The question is which of 9 crystals that contain tungsten has a mean nearest-neighbour distance of 2.728 Å, within 0.010 Å. The mean nearest-neighbour distance is calculated with PBE in CP2K 2026.2, one candidate at a time.

The mean atomic mass of each candidate, known in advance, is listed here.

\begin{tabular}{lrr}
\hline
candidate & structure & mean atomic mass (u) \\
\hline
VWSi2Ge2 & Cmmm & 72.7 \\
Ta2W & P-3m1 & 181.9 \\
RuW & WC type & 142.5 \\
TaNbW & P3m1 & 152.6 \\
PdW & P4/mmm & 145.1 \\
W3Si5Ge & Fmm2 & 85.0 \\
VW2Si3Ge3 & Cm & 80.1 \\
RuWO4 & Cmmm & 58.2 \\
WP & wurtzite & 107.4 \\
\hline
\end{tabular}

Looking at earlier results for crystals that contain tungsten, the ones with a higher mean atomic mass mostly show a larger mean nearest-neighbour distance, so the mean atomic mass serves as a guide in the choice.

I started with VWSi2Ge2, which gives 2.613 Å. We are below the target, so I chose W3Si5Ge, which has a higher mean atomic mass (85.0 u). The calculation gives 2.606 Å. The result for W3Si5Ge moved away from the target. The mean atomic mass is a guide here, not the whole story. We are below the target, so I chose WP, which has a higher mean atomic mass (107.4 u). The calculation gives 2.397 Å. That goes against the rule of thumb: WP is further from the target, so the mean atomic mass alone doesn't decide it. To bring the value up, the next candidate needs a higher mean atomic mass. That is PdW, with 145.1 u, which gives 2.726 Å. So this crystal is the one, found after four runs.